Which of 8 crystals of space group P-43m has a longitudinal speed of sound of 5.022 km/s, within 0.100 km/s? Candidates are calculated one at a time with PET-OMAD-S in UPET. Known mean atomic mass for all candidates:

| candidate | mean atomic mass (u) |
|---|---|
| In4SbN3 | 78 |
| Mg3Sb2P4 | 49 |
| Ga3InSb4 | 101 |
| Hg4SeS3 | 122 |
| Si3SnC4 | 31 |
| SiSn7 | 107 |
| SiSn3C4 | 54 |
| Ga4As3N | 65 |

Among crystals of space group P-43m, a higher mean atomic mass has mostly gone with a lower longitudinal speed of sound in earlier results, so the choice is made with that in mind.

First candidate: Hg4SeS3, with a longitudinal speed of sound of 3.087 km/s. Below target, so the next pick is Ga3InSb4, whose mean atomic mass, 101 u, is lower. Result: 3.794 km/s. A linear estimate from the last two results places the target near a mean atomic mass of 65 u. The closest remaining candidate is Ga4As3N (65 u), which gives 5.076 km/s. This is the crystal we were looking for, so the search stops here.